At which pressure does ZrTiSi2 (Pmmm) reach a Fermi velocity of 5.826 ×10⁵ m/s, within 0.050 ×10⁵ m/s? This is answered with LAK calculations in VASP 6.6.1. The geometries used here come from an earlier relaxation with PBE. Only the settings 0, 3, 6, 9 and 12 GPa are available for calculation.

Run 1 is at 0 GPa and gives 4.907 ×10⁵ m/s.

A value that is too low at the end of the range leaves only one direction open. This was the case for the first run. The next run used 6 GPa. The calculation gave 5.501 ×10⁵ m/s.

The last two runs, joined by a straight line, point to about 9.3 GPa. The closest available setting, 9 GPa, gives 5.709 ×10⁵ m/s.

From a straight line through the last two results, the target lies at about 10.7 GPa. The next run is at 12 GPa and gives 5.857 ×10⁵ m/s.

The target is met within the tolerance. The search ends with this run.